### Screening crystals that contain aluminium for a specified bulk modulus

Among 10 crystals that contain aluminium, one with a bulk modulus of 131.42 GPa, within 5.00 GPa, was to be found. Candidates were calculated one at a time with PET-OMat-S in UPET. Earlier calculations have already provided the formation energy of every candidate. These values are listed here:

```
candidate           formation energy (eV/atom)
Al5Sb3AsP (Cm)                         −0.2782
Al5GaN6 (P31m)                         −1.3077
AlFeCu3Pd3 (P-4m2)                     −0.2478
YAlN2 (P3m1)                           −1.2959
Al3Ga4Sb7 (R3m)                        −0.1436
Al4NiAg3 (R3)                          −0.1467
Al2GaAsP2 (Imm2)                       −0.5126
AlGa2InSb3As (Cm)                      −0.1616
AlFeCo2 (Cmmm)                         −0.3372
Ti4AlPbC2 (P-6m2)                      −0.6541
```

The candidates were chosen with the help of earlier results for crystals that contain aluminium, in which a higher formation energy mostly goes together with a lower bulk modulus.

First, Al5Sb3AsP was calculated, with a result of 57.15 GPa.

To bring the result up, Ti4AlPbC2 was taken next, as its formation energy of −0.6541 eV/atom is lower. It gave 126.95 GPa.

This lies within the tolerance, and the search was stopped after two runs, with this crystal as the result.